Among 12 crystals of space group C2/m, I want the one whose longitudinal speed of sound comes to 6.9 km/s within 0.1 km/s. The longitudinal speed of sound is calculated with LDA in the unnamed code, candidate by candidate. The mean nearest-neighbour distance of every candidate is known from earlier calculations. I list them here.

```
candidate    mean nearest-neighbour distance (Å)
V2Cd2O7                                    1.787
V2Mn2O7                                    1.786
GeSn3Se2S6                                 2.497
LiCrO2                                     1.971
GeSnSeS3                                   2.457
HfCd2SnO6                                  2.063
LaScO3                                     2.088
CrAuO2                                     1.982
HfSnPb2O6                                  2.152
Ga3InCu4O8                                 1.860
Cu3Au4PdSn4                                2.655
Ca2HfSnO6                                  2.090
```

I go by a trend from earlier results for crystals of space group C2/m: the ones with a larger mean nearest-neighbour distance mostly have a lower longitudinal speed of sound. For HfCd2SnO6, the first candidate, the longitudinal speed of sound is 5.7 km/s. Below target, so I go to V2Mn2O7, with a smaller mean nearest-neighbour distance of 1.786 Å, and get 7.0 km/s. That is the one. I stop here.